**Identifying which of the crystals of space group P3m1 meets a set maximum zone-centre phonon frequency without LO shift**

This search looked for a crystal among 14 crystals of space group P3m1 whose maximum zone-centre phonon frequency without LO shift was 162 cm⁻¹ to within 20 cm⁻¹. Each candidate was calculated separately with PBEsol in the unnamed plane-wave code.

The following values of mean nearest-neighbour distance, one per candidate, came from earlier calculations.

| candidate | mean nearest-neighbour distance (Å) |
|---|---|
| Pb2SeS | 2.91 |
| V3WSi2C2 | 2.16 |
| GaInSbN | 2.18 |
| Si7PbC8 | 1.90 |
| GaInSb2 | 2.70 |
| ZrHfAsC | 2.42 |
| In3CuAg | 2.77 |
| MgPb5Te3Se3 | 2.88 |
| Hf2NbCN2 | 2.22 |
| TiAl2Rh | 2.62 |
| Hf2WCN2 | 2.22 |
| Al2CuAg | 2.62 |
| Al2InBiAs2 | 2.56 |
| NbAlPC | 2.11 |

For crystals of space group P3m1, earlier results indicated that maximum zone-centre phonon frequency without LO shift mostly fell as mean nearest-neighbour distance rose, with a larger mean nearest-neighbour distance giving a lower maximum zone-centre phonon frequency without LO shift. Candidates were chosen accordingly.

The search began with Hf2NbCN2, whose maximum zone-centre phonon frequency without LO shift came out as 644 cm⁻¹. The result was above the target, so the next candidate had a larger mean nearest-neighbour distance. This was MgPb5Te3Se3 (2.88 Å), which gave 269 cm⁻¹. Being too high, the value called for a crystal with a larger mean nearest-neighbour distance. Pb2SeS, at 2.91 Å, was chosen and gave 155 cm⁻¹. This crystal was within the tolerance of the target, and the search ended after three runs.